Using GPAW 26.7.0 with PBE, we search for the biaxial strain in the (010) plane at which the band gap of YTaO4 (P2_1) equals 3.12 eV, allowing 0.01 eV. Runs can be performed at -1, -0.5, 0, +0.5 and +1 %, but not at any intermediate setting.

At 0 %, the first result is 3.16 eV.

Too high so far. To see which way to move, we add a run at +0.5 %, giving 3.19 eV.

A straight line through the last two runs reaches the target at about -0.67 %. The nearest available setting, -0.5 %, gives 3.12 eV.

That result meets the target of 3.12 eV within the tolerance, and we stop after three runs.

All the runs described above appear in the following table, in the order in which they were made.

```
strain (%)  band gap (eV)
0                    3.16
0.5                  3.19
-0.5                 3.12
```